## Tuning the minimum direct gap of Rb4PdPtC4 (P-3m1) by biaxial strain in the (0001) plane

Calculations (r2SCAN+rVV10, VASP) are used to find at which biaxial strain in the (0001) plane the minimum direct gap of Rb4PdPtC4 (P-3m1) equals 1.35 eV, to within 0.01 eV. Geometries: relaxed earlier with PBEsol. Only the settings -3, -1.5, 0, +1.5 and +3 % are available for calculation.

A first run at -3 % gives 1.52 eV. -1.5 % was chosen next, because the first run, made at one end of the range, had given a value that was too high and left settings on only one side. It gave 1.46 eV. By a straight line through the two latest results, the target lies at about +1.2 %. The run at +1.5 %, nearest to it, gives 1.35 eV. This is within the tolerance, and the search ends.